This search looks for a crystal with a Young's modulus of 133 GPa, within 5 GPa, among 9 crystals of three elements. The Young's modulus is calculated with PBEsol in the unnamed code, one candidate at a time.

For each candidate, the volume per atom is already known from earlier calculations. The table shows these values.

```json
[
  {"candidate": "VIrO4 (Cmmm)", "volume per atom (Å³)": 10.1},
  {"candidate": "MgBi2O6 (Pmn2_1)", "volume per atom (Å³)": 13.4},
  {"candidate": "ScIn3N4 (P3m1)", "volume per atom (Å³)": 15.1},
  {"candidate": "MnAl3Ni4 (Im-3m)", "volume per atom (Å³)": 11.7},
  {"candidate": "KBeN (Cmce)", "volume per atom (Å³)": 13.4},
  {"candidate": "TaVC (P3m1)", "volume per atom (Å³)": 12.2},
  {"candidate": "CdSnO3 (R32)", "volume per atom (Å³)": 12.9},
  {"candidate": "LaTaO4 (P2/c)", "volume per atom (Å³)": 13.5},
  {"candidate": "NbCo2Cu (P4/mmm)", "volume per atom (Å³)": 12.2}
]
```

For crystals of three elements, earlier results show a trend. Where the volume per atom is larger, the Young's modulus is mostly lower. The choice of candidates follows this trend.

Candidate one is MgBi2O6. It yields 141 GPa.

The result lies above the target. The search moves to a larger volume per atom. The next candidate is LaTaO4, with 13.5 Å³. It yields 165 GPa.

LaTaO4 breaks the expected tendency. Its result is further from the target than before. The volume per atom is therefore not the only factor. Since the value is too high, the next crystal needs a larger volume per atom. ScIn3N4 has a volume per atom of 15.1 Å³. Its calculated value is 137 GPa.

The target of 133 GPa is met by this crystal. The search stops after three runs.